MgSe (wurtzite): adjusting the pressure to obtain a set minimum direct gap

Using G0W0@PBE in VASP, we searched for the pressure at which the minimum direct gap of MgSe (wurtzite) came to 4.511 eV, within 0.020 eV. All crystals had first been relaxed with PBEsol, and these structures were then used for the calculations. We were able to run the calculations at 0, 1.5, 3, 4.5 and 6 GPa and at no other settings.

The first run, at 0 GPa, gave 4.080 eV.
The value from the first run was too low, and that run had been made at one end of the range of settings. This left only settings on one side, and of these 3 GPa was run next, giving 4.333 eV.
A linear estimate from the last two runs put the target at about 5.1 GPa. The closest setting available was 4.5 GPa, and the run there gave 4.438 eV.
The last two runs, joined by a straight line, pointed to about 5.5 GPa. Since the nearest available setting was 6 GPa, the run was made there. It gave 4.520 eV.
This met the target of 4.511 eV within the tolerance, so the search was complete.